## Volume per atom of SrCaTi2O6 (I-42m) as a function of biaxial strain in the (001) plane

At which biaxial strain in the (001) plane does the volume per atom of SrCaTi2O6 (I-42m) reach 11.70 Å³, within 0.03 Å³? We answer this with MACE-MPA-0 calculations in MACE. The accessible settings are restricted to -3.6, -2.4, -1.2 and 0 %.

We begin at 0 % and obtain 11.88 Å³.

The result so far is too high. Given that stretching a crystal usually gives it more volume, -2.4 % is run next and yields 11.53 Å³.

The linear estimate is about -1.2 %. Its nearest available setting, -1.2 %, returns 11.70 Å³.

This meets the target of 11.70 Å³ within tolerance, ending the search after three runs.

The table below lists every run in chronological order.

```
strain (%),volume per atom (Å³)
0,11.88
-2.4,11.53
-1.2,11.70
```